### Matching a set defect formation energy: survey of titanium vacancies

The task is to find which of 11 titanium vacancies has a defect formation energy of 13.78 eV, to within 0.50 eV. The defect formation energy is calculated for one candidate at a time with PBE in VASP 6.6.1. The table below lists the outward shift of the neighbours of every candidate, as obtained in earlier calculations.

| candidate | crystal structure | defect | mean outward shift of neighbours (Å) |
|---|---|---|---|
| HfTi3O8 | P2 | Ti vacancy (site 2 of 3), cell of 23 atoms | 0.18 |
| Zr2HfTiN2 | Amm2 | Ti vacancy, cell of 23 atoms | 0.08 |
| BaTiO3 | P4mm | Ti vacancy, cell of 29 atoms | 0.23 |
| Ti2CN | P4/mmm | Ti vacancy (next to 4 C and 2 N), cell of 31 atoms | 0.06 |
| ZrTi2Pb3O9 | Pmm2 | Ti vacancy, cell of 29 atoms | 0.34 |
| TiN | I4/mmm | Ti vacancy, +3.6% biaxial strain in the (001) plane, cell of 31 atoms | 0.06 |
| Ti3Se4 | P6_3/m | Ti vacancy, cell of 27 atoms | -0.01 |
| TiAl6W | P4/mmm | Ti vacancy, cell of 31 atoms | -0.02 |
| ZrHfTi2O8 | Cmm2 | Ti vacancy (site 1 of 2), cell of 23 atoms | 0.16 |
| TiAl2 | Cmmm | Ti vacancy, cell of 35 atoms | -0.03 |
| HfTiS4 | Pc | Ti vacancy, cell of 23 atoms | 0.20 |

In titanium vacancies, earlier calculations show the defect formation energy tending to be higher when the outward shift of the neighbours is larger. Candidates are chosen with this in mind. We began with the Ti vacancy in Ti2CN, which gives 6.32 eV. This is below the target, so a crystal with a larger outward shift of the neighbours was chosen next: the Ti vacancy in BaTiO3, whose outward shift of the neighbours is 0.23 Å. It gives 13.82 eV. The result lies within tolerance of the target of 13.78 eV, so the search closes with this crystal.